A crystal with a chosen volume per atom among crystals of space group P2/m

Using PBEsol in VASP 6.6.1, the volume per atom was calculated for one candidate at a time, to find which of 12 crystals of space group P2/m reaches 13.22 Å³, within 0.40 Å³.

For each candidate the mean atomic mass is already known. It is listed here.

| candidate | mean atomic mass (u) |
|---|---|
| NbVMo2 | 83.9 |
| Ti2RuMo | 73.2 |
| Cr3FeAs4 | 63.9 |
| BaSrSb4O12 | 50.2 |
| Ag3RhSn4 | 112.7 |
| TaMo3 | 117.2 |
| AgW3 | 164.8 |
| Y4Sc3AlN8 | 39.3 |
| SrCaCd4Bi4 | 141.3 |
| NaCu7O4 | 44.3 |
| HfTiW2O8 | 60.2 |
| TaFeSe2O2 | 71.1 |

Among crystals of space group P2/m, a higher mean atomic mass has mostly gone with a larger volume per atom in earlier results, and the search uses this.

The first candidate is BaSrSb4O12, whose volume per atom comes out at 15.26 Å³. The result lies above the target. We therefore moved to a lower mean atomic mass and tried Y4Sc3AlN8 (39.3 u), which gives 12.40 Å³. The last two results, joined by a straight line, suggest a mean atomic mass of about 42.4 u. The nearest candidate still available is NaCu7O4 at 44.3 u. It gives 13.30 Å³. The search is finished: this is the crystal that was sought, found after three runs.